Calculations at the r2SCAN level in VASP were used to locate the pressure at which Fe2CoO4 (spinel) attains a density of 5.222 g/cm³, to within 0.008 g/cm³. Runs can be carried out only at 0, 1.5, 3 and 6 GPa, with no intermediate settings.

The search starts at 0 GPa with a result of 5.180 g/cm³. With the current value too low, the choice of the next setting follows from the fact that pressure raises the density. Accordingly, 1.5 GPa is calculated next and yields 5.221 g/cm³. This agrees with the target of 5.222 g/cm³ within the tolerance, and the search therefore ends here.